Search over strain along [11-20] under uniaxial stress for a target density in WS2 (R3m)

We want to know the strain along [11-20] under uniaxial stress at which WS2 (R3m) has a density of 8.084 g/cm³, to within 0.009 g/cm³. The runs below were done with GFN1-xTB in tblite. Results can be looked up for the settings -1.6, -0.8, 0, +0.8 and +1.6 %, but not for any intermediate setting.

We start at 0 %, which gives 8.100 g/cm³. We know that stretching a crystal usually lowers its density. With the value too high, the next run uses +0.8 % and gives 8.057 g/cm³. The search ends without a match. Between 0 % and +0.8 % the result crosses 8.084 g/cm³, yet both miss the tolerance. 0 % comes closest, giving 8.100 g/cm³. By linear interpolation, the target would be reached near +0.30 %.